At which share of Al replaced by Ga does the volume per atom of AlN (zinc blende) come to 11.287 Å³, within 0.050 Å³? We answer this with WC calculations in SIESTA. We can only run the calculation at 0, 25, 50, 75 and 100 %.

The starting point is 0 %, with a result of 10.559 Å³. A first run at the outermost setting gave a value that was too low. The only way to go from there is toward the other end, so we tried 25 % next and got 10.790 Å³. From a straight line through the two latest points, the target should lie near 79 %. At 75 %, the nearest available setting, we get 11.274 Å³. The run at 75 % gives 11.274 Å³, which meets the target. The search took three runs.